### Density of AlP (wurtzite) as a function of biaxial strain in the (11-20) plane

Aim: find the biaxial strain in the (11-20) plane at which AlP (wurtzite) has a density of 2.407 g/cm³, within 0.007 g/cm³. Method: r2SCAN, run in VASP. No setting other than -3.6, -2.4, -1.2 and 0 % can be run.

The search begins at -2.4 %, which gives 2.422 g/cm³. The value so far is too high. Since stretching a crystal usually lowers its density, the next setting is 0 %, on the side this points to. It gives 2.348 g/cm³. The target lies between the results at -2.4 % and 0 %, so the next run is at -1.2 %. It gives 2.386 g/cm³. The search ends without a match. -2.4 % and -1.2 % are neighbours among the available settings, and their results bracket 2.407 g/cm³, yet both fall outside the tolerance. The closer one is -2.4 %, with 2.422 g/cm³. Linear interpolation puts the target at about -1.9 %.